## Search over pressure for the target lattice parameter c of V2Sb2P3Cl3 (Pmm2)

Target: a lattice parameter c of 7.009 Å for V2Sb2P3Cl3 (Pmm2), tolerance 0.006 Å. Variable: pressure. Calculations: AM05 in SIESTA 5.4.2. Runs are available only at the following settings: 0, 0.5, 1, 1.5 and 2 GPa.

Starting at 0 GPa, the calculation gives 7.074 Å. Value so far: too high. Known behaviour: pressure usually shortens the lattice parameters. Next setting: 1 GPa, result 7.010 Å. This is within tolerance of the target, and the search ends.